# Selecting from crystals that contain fluorine a crystal of given band gap

The question is which of 14 crystals that contain fluorine has a band gap of 2.99 eV, to within 0.20 eV. The band gap is calculated for one candidate at a time with GPAW at the HSE06@PBE level. Before these calculations, the structures were relaxed using PBEsol.

The candidates, together with their mean atomic mass, already known, are set out below.

\begin{tabular}{lr}
\hline
candidate & mean atomic mass (u) \\
\hline
CsSb4F13 (I-4) & 48.16 \\
NaMgF3 (cubic perovskite) & 20.86 \\
IrF3 (R-3c) & 62.30 \\
LaOF (half-Heusler) & 57.97 \\
BaSnF4 (R-3m) & 55.34 \\
K2MgF4 (I4/mmm) & 25.50 \\
InF3 (R-3c) & 42.95 \\
Cs2LiMoF6 (Fm-3m) & 48.27 \\
AlGaAu6F12 (R-3m) & 75.33 \\
GeSnF4 (C222\_1) & 44.56 \\
YF3 (ReO3 type) & 36.48 \\
LaH2F (P4/mmm) & 39.98 \\
K3LiF4 (Pm-3m) & 25.03 \\
KAuF4 (I4/mcm) & 52.01 \\
\hline
\end{tabular}

Earlier results for crystals that contain fluorine show that those with a higher mean atomic mass mostly have a smaller band gap, and this guides the choice of candidate. The first candidate is BaSnF4, whose band gap comes out at 4.85 eV. The next candidate, IrF3, has a higher mean atomic mass, namely 62.30 u, since the last result was too high. Its value is 2.99 eV. The result agrees with the target of 2.99 eV to within the tolerance, so this crystal is the one required.